At which shear strain between [001] and [100] does the mean nearest-neighbour distance of Ti2CuAg (P4mm) come to 2.6814 Å, within 0.0020 Å? This is answered by PBE calculations carried out in VASP. Results can be obtained at 0, +1.12, +2.25 and +3.38 % and at no intermediate or additional settings.

The first run, at 0 %, gives 2.7031 Å. A result above the target was obtained at the very first setting, which lay at one end of the range. Only one direction was therefore left open, and +2.25 % was run next, giving 2.6812 Å. With this, 2.6814 Å is matched within the tolerance after two runs, and the search is closed.